### Tuning the minimum direct gap of ZnTe (zinc blende) by biaxial strain in the (001) plane

We look for the biaxial strain in the (001) plane that brings the minimum direct gap of ZnTe (zinc blende) to 1.248 eV, to within 0.004 eV, calculating with PBEsol in VASP. Only the settings -0.8, 0, +0.8 and +1.6 % were available for the calculations.

The search begins at 0 %, with a result of 1.235 eV. That is too low, and one run does not tell us which way to go, so a second run follows at +0.8 %. It gives 1.159 eV. The last change took us further from the target, so −0.8 %, on the other side, comes next. It gives 1.246 eV. Since the result now agrees with the target within the tolerance, no further runs are needed.